Finding the biaxial strain in the (0001) plane at which Pt2SnS6 (P-3m1) reaches a target in-plane stress

At what biaxial strain in the (0001) plane is the in-plane stress of Pt2SnS6 (P-3m1) equal to -4.01 GPa, within 0.40 GPa? We answer with PET-OMat-S+D3(BJ) runs in UPET. We may compute the crystal at -2, -1, +1 and +2 % and at no other setting.

A first run at -1 % yields -1.94 GPa. Because more stretching needs more tensile stress, a result that is too high calls for -2 % next. It gives -4.07 GPa. Close enough to -4.01 GPa, within the tolerance. Done. An interpolation between the runs gives about -1.97 % for exactly -4.01 GPa.